Screening of crystals that contain selenium for a given band gap

Among 14 crystals that contain selenium, we searched for one with a band gap of 0.675 eV to within 0.080 eV. Each candidate was calculated in turn with PBEsol as implemented in VASP. For each candidate, the formation energy has been calculated previously. The values are collected below.

| candidate | structure | formation energy (eV/atom) |
|---|---|---|
| Zn2CdTe2Se | Cm | -0.4527 |
| GaCu2BSe4 | I-4 | -0.2868 |
| NaLi3Se2 | Cmme | -0.9063 |
| Mg5Te3Se2 | I-4m2 | -0.9629 |
| Li3TaTe2Se2 | Cmm2 | -0.7843 |
| CuSe2 | Pa-3 | -0.1126 |
| Cu3SeO2 | P-6m2 | -0.2121 |
| GaAsP2Se6 | P2_1 | -0.0697 |
| Cd4Sn2Te3Se3 | Cm | -0.3631 |
| Mn2Se3 | R-3c | -0.4230 |
| CoPb2TeSe2 | P3m1 | -0.2618 |
| Mg6Te5Se | P-3m1 | -0.8842 |
| Sc4Te3Se3 | C2 | -1.3055 |
| Mg5TeSe2S2 | Cm | -1.2225 |

Earlier results for crystals that contain selenium show that those with a higher formation energy mostly have a smaller band gap. This trend guides the choice of candidates.

For the first candidate, CoPb2TeSe2, the band gap came out as 0.000 eV. The last result fell short of the target. We therefore moved to a lower formation energy and calculated Li3TaTe2Se2 (-0.7843 eV/atom), obtaining 1.969 eV. The last two results define a straight line that reaches the target at a formation energy of about -0.4409 eV/atom. The nearest remaining candidate, Zn2CdTe2Se with -0.4527 eV/atom, gave 0.691 eV. It is therefore the crystal that was looked for. The search required three runs.